Our goal here is a mean nearest-neighbour distance of 2.230 Å for ZnCdO2 (P4/mmm), within 0.002 Å. We vary the pressure and calculate each setting with PBEsol in Quantum ESPRESSO 7.5. The runs are limited to 0, 3, 6 and 12 GPa, and nothing in between.

Our first try is at 3 GPa, and it comes out at 2.243 Å.

Right now we are too high. Here the physics helps: pressure usually brings the atoms closer together. That points us to 12 GPa, which gives 2.209 Å.

We take a linear estimate through the last two runs: about 6.4 GPa. The nearest available setting, 6 GPa, gives 2.231 Å.

That falls inside the tolerance around the target, and we are done after three runs.